Search for the share of Zn replaced by Mn at which Zn2SeS (P-4m2) reaches a set lattice parameter a

At which share of Zn replaced by Mn does the lattice parameter a of Zn2SeS (P-4m2) come to 3.9557 Å, within 0.0010 Å? I settle this with PET-OMat-S calculations in UPET. The protocol allows runs at 0, 6.25, 12.5 and 25 % and at no other settings.

I begin with a run at 12.5 % and obtain 3.9660 Å. With the value above the target and only one run done, I probe at 6.25 %. The result is 3.9608 Å.

I estimate the target at about 0.1 % with a straight line through the previous two runs. Running at 0 %, the nearest setting, I obtain 3.9552 Å. The result lies within the tolerance. I end the search after three runs.